We want a crystal with a minimum direct gap of 2.4 eV, to within 0.1 eV, from a list of 13 crystals of space group R3m. The calculations, with PBEsol in the unnamed code, go one candidate at a time.

Here is the mean nearest-neighbour distance for each candidate, as found in earlier calculations.

```
candidate,mean nearest-neighbour distance (Å)
Al2In3N5,2.005
K2BrClO6,1.840
CsGeI3,3.039
Y2AlGaN4,2.233
Al2In3As5,2.534
Si8GeSnC10,1.896
Zn2Cd2SeS3,2.417
Zn3Be2SeS4,2.198
Zn2SeS,2.349
ZnCd4Te3Se2,2.645
Al2In3P5,2.443
Sn3CO8,1.676
Al2SbP,2.448
```

Earlier results for crystals of space group R3m show that those with a larger mean nearest-neighbour distance mostly have a smaller minimum direct gap. This trend guides the choice among the candidates. Starting with Y2AlGaN4, we find a minimum direct gap of 1.1 eV. The last result lies below the target, which calls for a smaller mean nearest-neighbour distance. The candidate K2BrClO6, at 1.840 Å, yields 4.3 eV. Joining the last two results with a straight line points to a mean nearest-neighbour distance near 2.073 Å. The closest remaining candidate is Al2In3N5, at 2.005 Å, which yields 0.3 eV. A straight line through the last two results puts the target at a mean nearest-neighbour distance of about 1.918 Å. Of the candidates left, Si8GeSnC10 comes nearest (1.896 Å), and it gives 2.4 eV. This result is within the tolerance, and so this crystal is the answer to the search.